## Exercise: tuning the in-plane stress of ZnSnN2 (R3m) through the biaxial strain in the (0001) plane

Exercise: find the biaxial strain in the (0001) plane for which the in-plane stress of ZnSnN2 (R3m) equals 2.99 GPa to within 0.70 GPa. We use r2SCAN+rVV10, as implemented in VASP 6.6.1. Only the settings -2, -1, +1 and +2 % are available for the calculations.

At +2 %, the calculation gives 6.28 GPa.

Physics helps here: more stretching needs more tensile stress. The current value is too high. So we move to -1 %. Its result is -3.46 GPa.

From the last two points, a straight line predicts the target at roughly +1.0 %. We choose +1 %, which is closest. The result is 3.23 GPa.

The tolerance is met. The search took three runs.